Locating the pressure at which Ge3Te2Se (C2/m) reached the desired change in volume per atom

The question was at which pressure the change in volume per atom of Ge3Te2Se (C2/m) would reach −3.835 %, within 0.300 %. Calculations with PBEsol in GPAW 26.7.0 were used to answer it. Calculations could be performed at 1, 2, 3 and 4 GPa, and at these settings alone.

A first run was made at 4 GPa. It gave −5.725 %. A value that was too low came from the first run, which had used the outermost setting. This left settings on a single side, and the run with 3 GPa that came next gave −4.418 %.

Since the last step had moved toward the target without reaching it, the search went on to 1 GPa. This gave −1.579 %. The target lay between the results at 1 GPa and 3 GPa, so the next run was made at 2 GPa, between the two. It gave −3.025 %. The search ended without success. Between the neighbouring settings 2 GPa and 3 GPa the result crossed the target of −3.835 %, but both values lay outside the tolerance. The nearer of the two was 3 GPa, at −4.418 %, and a straight line between them gave about 2.6 GPa for the target.